# Screening films with (110) faces by ionisation energy

Among 8 films with (110) faces, we look for one with an ionisation energy of 5.52 eV, to within 0.04 eV. Candidates are calculated one after another with PBE+D2 in Quantum ESPRESSO. Before these calculations, all structures were relaxed with a different method, PBE.

The band gap of every candidate is already known from earlier calculations. The table lists these values.

| candidate | crystal structure | film | band gap (eV) |
|---|---|---|---|
| In3SbAs2(110) | – | 13 Å, Sb at the surface | 0.26 |
| InSb(110) | – | 9 Å, Sb at the surface | 0.70 |
| Si2N2O(110) | Cmc2_1 | 18.9 Å | 3.71 |
| ZrSiO4(110) | F-43m | 11.7 Å | 1.01 |
| SiSn(110) | zinc blende | 10.7 Å, H-capped | 0.94 |
| InAs(110) | – | 13 Å, As at the surface | 0.49 |
| In2SbAs(110) | – | 9 Å, As at the surface | 0.56 |
| In3As2P(110) | – | 13 Å, P at the surface | 0.49 |

Among films with (110) faces, a larger band gap mostly goes with a higher ionisation energy, as earlier results show. The search uses this to pick candidates.

1. The calculation for SiSn(110), the first candidate, gives 4.56 eV.
2. Too low, so we move to a larger band gap. For Si2N2O(110), with 3.71 eV, the result is 6.70 eV.
3. This is too high, so the next candidate has a smaller band gap: ZrSiO4(110), at 1.01 eV. It gives 5.53 eV.

This is the crystal sought. It was found after three runs.